At which biaxial strain in the (001) plane does the mean nearest-neighbour distance of Na5AuSO2 (P4/mmm) reach 2.249 Å, within 0.001 Å? Calculations with PET-OMAD-S in UPET answer this. Runs are available only at -2.4, -1.6, -0.8 and 0 %.

The first run, at -2.4 %, gives 2.243 Å.
The current value is too low. Stretching a crystal usually moves its atoms apart, so -0.8 % is the next choice, and it gives 2.256 Å.
A straight line through the last two runs reaches the target near -1.66 %. The nearest available setting, -1.6 %, gives 2.249 Å.
This lies close enough to the target of 2.249 Å, and the search is complete after three runs.

The table lists every run above in order.

| strain (%) | mean nearest-neighbour distance (Å) |
|---|---|
| -2.4 | 2.243 |
| -0.8 | 2.256 |
| -1.6 | 2.249 |